Screening crystals with the rock-salt structure for a target lattice parameter a

For 10 crystals with the rock-salt structure, the lattice parameter a is calculated with BEEF-vdW in VASP 6.6.1, candidate by candidate, until one reaches 5.560 Å within 0.070 Å.

For all candidates, the mean atomic mass is known beforehand:

| candidate | mean atomic mass (u) |
|---|---|
| PbSe | 143.1 |
| ScS | 38.5 |
| BaS | 84.7 |
| PbTe | 167.4 |
| CdS | 72.2 |
| InTe | 121.2 |
| NiO | 37.3 |
| PbS | 119.6 |
| LaTe | 133.3 |
| CdO | 64.2 |

The choice of candidate follows a trend from earlier results for crystals with the rock-salt structure: where the mean atomic mass is higher, the lattice parameter a is mostly larger as well. The first candidate is PbS, with a lattice parameter a of 6.055 Å. Too high. The next candidate, BaS, has a lower mean atomic mass of 84.7 u and gives 6.488 Å. The rule of thumb fails for BaS, whose result is further from the target. Other factors besides mean atomic mass play a part, and the search continues. To lower the result, the search moves to a lower mean atomic mass, choosing NiO (37.3 u). Its result is 4.247 Å. Drawing a straight line through the last two results places the target near a mean atomic mass of 65.1 u. Next is CdO (64.2 u), which gives 4.810 Å. To raise the result, the search moves to a higher mean atomic mass, choosing CdS (72.2 u). Its result is 5.545 Å. This crystal is the one that was looked for, and the search ends after five runs.